## Searching films that contain lithium for a target electron affinity

The task is to find, among 11 films that contain lithium, a crystal whose electron affinity is 3.382 eV within 0.070 eV. Calculations with r2SCAN in GPAW treat one candidate after another. A relaxation with PBE preceded these calculations and fixed the structures.

Known from earlier work, the band gap of each candidate is shown below.

| candidate | crystal structure | film | band gap (eV) |
|---|---|---|---|
| LiBC(11-20) | P6_3/mmc | 4.1 Å | 0.442 |
| Li2Zn2AsP(11-20) | R3m | 6.2 Å | 1.022 |
| LiAgSi4N6(110) | – | 9 Å, Ag at the surface | 2.269 |
| Li4CdP2(11-20) | R-3m | 4.4 Å | 1.602 |
| Li2O(311) | antifluorite | 12.6 Å | 3.097 |
| LiSi2N3(110) | – | 9 Å, Li at the surface | 4.174 |
| Li3P(11-20) | P6_3/mmc | 10.6 Å | 1.302 |
| LiGaAsI(11-20) | R3m | 6.2 Å | 1.110 |
| LiBeAs(100) | – | 9 Å, Li at the surface | 1.433 |
| Li2ZnCdP2(11-20) | R3m | 8.4 Å | 1.449 |
| Li2ICl(11-20) | R-3m | 10.0 Å | 4.244 |

For films that contain lithium, previous calculations show a trend: as the band gap rises, the electron affinity mostly falls. A larger band gap therefore suggests a smaller electron affinity.

The first candidate is Li4CdP2(11-20), with an electron affinity of 2.318 eV. The last value is too low. A smaller band gap points to Li2Zn2AsP(11-20), at 1.022 eV, which gives 3.380 eV. With a value this close to the target of 3.382 eV, this crystal is the answer, found after two runs.